# The band gap across crystals that contain caesium: a search for one value

Which of 13 crystals that contain caesium has a band gap of 2.566 eV, within 0.200 eV? We calculate the band gap with HSE06@PBE in GPAW 26.7.0, one candidate at a time. PBE supplies the relaxed structures on which these calculations rest. Our starting point is the mean atomic mass of each candidate, listed below.

| candidate | structure | mean atomic mass (u) |
|---|---|---|
| CsRb2Sn3Br9 | P-3m1 | 92 |
| Cs3RbF4 | Cmmm | 70 |
| CsAg3O2 | P-3m1 | 81 |
| CsMgF3 | cubic perovskite | 43 |
| Cs4SnO4 | C2/c | 79 |
| Cs2PdBiAs | Amm2 | 131 |
| Cs2Ba2Br3Cl3 | P-4m2 | 89 |
| CsK3Ag2Bi2 | Pm | 110 |
| CsLaHf2O6 | P4/mmm | 72 |
| Cs2RbSn3Br9 | P-3m1 | 95 |
| CsLaZr2O6 | Amm2 | 55 |
| CsLaS2 | R-3m | 84 |
| Cs2CdPbBr5Cl | P4/mmm | 102 |

The choice follows a trend seen in earlier results for crystals that contain caesium. Those with a higher mean atomic mass mostly have a smaller band gap.

Our first choice, CsLaZr2O6, yields 5.045 eV.

We need a lower value, so we choose Cs4SnO4, with a higher mean atomic mass of 79 u. Its result is 3.845 eV.

A linear estimate from the last two results points to a mean atomic mass of about 105 u. We take Cs2CdPbBr5Cl, at 102 u the closest remaining candidate, and obtain 2.177 eV.

Joining the last two results with a straight line, we expect the target near a mean atomic mass of 97 u. The nearest candidate left is Cs2RbSn3Br9, with 95 u. It yields 1.028 eV.

The value for Cs2RbSn3Br9 departs from the target, against expectation. We keep in mind that the mean atomic mass is only a guide, and go on. Since the value lies below the target, we move to a lower mean atomic mass and take CsAg3O2, at 81 u. It yields 2.548 eV.

The result lies within the tolerance of the target, which makes this the crystal we seek.